Of 10 crystals that contain iron, one was sought with an elastic constant C33 of 259 GPa, within 4 GPa. The elastic constant C33 was calculated candidate by candidate, using rigid-ion Morse in LAMMPS 22 Jul 2025. Known from previous calculations, the volume per atom of the candidates was as follows.

```
candidate,structure,volume per atom (Å³)
AlFeO3,R32,8.884
CaMgFe4O8,R3m,10.958
BaZrFe2O6,P4/mmm,11.531
BaFe2SnO6,R3,12.211
Cr3FeO6,R3,9.745
CaZnFe4O8,R3m,10.900
BaTiFe2O6,R3,11.870
BaFe2SnO6,P4/mmm,11.756
CrFe3O6,R3,9.587
ScFeO3,R32,10.737
```

Guide for the choice: in earlier results for crystals that contain iron, those with a larger volume per atom mostly had a lower elastic constant C33. First candidate: Cr3FeO6. Its elastic constant C33 came out as 351 GPa. Above target, so the search went to BaZrFe2O6, whose volume per atom of 11.531 Å³ is larger. Result: 312 GPa. To bring the value down toward the target, a larger volume per atom was tried: BaFe2SnO6 (R3), at 12.211 Å³, which gave 228 GPa. Linear estimate from the last two results: target at a volume per atom of about 11.960 Å³. Closest remaining candidate was BaTiFe2O6 (11.870 Å³). Result: 260 GPa. That matched the target of 259 GPa within the tolerance, and the search among crystals stopped here.